The strain along [0001] under uniaxial stress at which the minimum direct gap of InAlN2 (P3m1) reaches 0.413 eV, within 0.020 eV, was sought by calculations at the PBEsol level with Quantum ESPRESSO. The accessible settings are restricted to -1.5, 0, +1.5 and +3 %, and no runs are possible at any other value.

At +1.5 %, a value of 0.521 eV was obtained in the first run.

The first value lies above the target. To establish which way to proceed, a second run was carried out at +3 %. The result was 0.400 eV.

The target of 0.413 eV is thus met within the tolerance, and the search is ended after two runs.